### Search over biaxial strain in the (001) plane for a target density in Zn2PdPt (Pmmm)

The task is to find the biaxial strain in the (001) plane at which the density of Zn2PdPt (Pmmm) reaches 12.644 g/cm³, within 0.030 g/cm³, using WC calculations in SIESTA. Only the settings -2, -1, 0, +1 and +2 % were available for the runs.

At 0 %, the first run yields 12.938 g/cm³. It is known that stretching a crystal usually lowers its density. With the current value too high, this points to +2 %, and the result there is 12.637 g/cm³.

That result lies close enough to 12.644 g/cm³, so no further run is needed. For exactly 12.644 g/cm³, interpolation between the runs gives about +1.95 %.